Task: find the strain along [111] under uniaxial stress at which the uniaxial stress of BeTe (zinc blende) reaches 0.74 GPa, within 0.20 GPa. Calculations use GFN1-xTB in tblite. The calculations cover -1, -0.5, +0.5 and +1 %. No other settings are available.

We begin at -0.5 % and get -0.87 GPa.

It is known that more stretching needs more tensile stress. The value is too low, so +1 % is the next setting. It gives 1.73 GPa.

The last two points, joined by a straight line, hit the target near +0.43 %. Next run: +0.5 %. Result: 0.87 GPa.

The result is close enough to 0.74 GPa. The search ends here, after three runs.

The runs above are summarized in the table below, oldest first.

```
strain (%)  uniaxial stress (GPa)
-0.5                        -0.87
1                            1.73
0.5                          0.87
```